Search for the biaxial strain in the (001) plane that brings the density of TaNb4N5 (Cm) to 9.73 g/cm³, within 0.04 g/cm³. The values are calculated with PBEsol in VASP. Only the following settings are available: -3, -1.5, 0, +1.5 and +3 %.

A first calculation at +3 % yields 9.31 g/cm³. Because stretching a crystal usually lowers its density and the current value is too low, the next setting to try is +1.5 %. This yields 9.51 g/cm³. From the last two runs, a straight line puts the target at about -0.2 %. At 0 % the value is 9.71 g/cm³. The tolerance is met. The search stops here.